Calculations with PBEsol in VASP 6.6.1 were performed for one candidate at a time, in order to identify among 14 films with (110) faces one whose surface energy is 1.1 J/m², within 0.1 J/m². The following table gives the mean nearest-neighbour distance of the candidates, taken from earlier calculations.

| candidate | crystal structure | film | mean nearest-neighbour distance (Å) |
|---|---|---|---|
| InRh(110) | CsCl type | 9.0 Å | 2.712 |
| Fe2Ni(110) | I4/mmm | 6.9 Å | 2.420 |
| Al2NiPt(110) | P4/mmm | 6.3 Å | 2.498 |
| ZrTiSi4(110) | C2/m | 10.5 Å | 2.483 |
| LaSb(110) | rock salt | 6.8 Å | 3.180 |
| MgCdAg2(110) | Heusler | 4.7 Å | 2.822 |
| FeCo(110) | CsCl type | 7.9 Å | 2.378 |
| TiMoN(110) | Imma | 7.4 Å | 1.980 |
| YAg(110) | CsCl type | 12.7 Å | 3.020 |
| TiTaRu2(110) | Heusler | 8.8 Å | 2.598 |
| Si(110) | I4_1/amd | 21.9 Å | 2.462 |
| NiPt(110) | P4/mmm | 5.7 Å | 2.559 |
| NiPtSi(110) | half-Heusler | 9.7 Å | 2.342 |
| CuAu(110) | P4/mmm | 6.0 Å | 2.643 |

Earlier results for films with (110) faces show that those with a larger mean nearest-neighbour distance mostly have a lower surface energy. This relation was used to guide the choice of candidates. For TiTaRu2(110), the first candidate, the calculation gave 2.5 J/m². This result is too high, so a candidate with a larger mean nearest-neighbour distance was taken next: LaSb(110), with a mean nearest-neighbour distance of 3.180 Å. It gave 1.1 J/m². Since the result corresponds to the target of 1.1 J/m², this crystal was taken as the one sought.